**Finding the pressure at which AlB3N4 (Imm2) reaches a target minimum direct gap**

Calculations with rev-vdW-DF2 in VASP are used to find the pressure at which the minimum direct gap of AlB3N4 (Imm2) equals 2.64 eV to within 0.01 eV. All calculations start from structures relaxed earlier with r2SCAN+D3(BJ). Within this work, runs are possible at 0, 1, 2 and 4 GPa and at no other settings.

The first run, at 0 GPa, gives 2.82 eV. A value that is too high at an end of the range leaves just one direction to go. So the search moves to 1 GPa. This run gives 2.78 eV.

From a straight line through the last two points, about 4.5 GPa should reach the target. Running at the nearest setting, 4 GPa, gives 2.65 eV. Here the tolerance is met, and the search stops after three runs in total.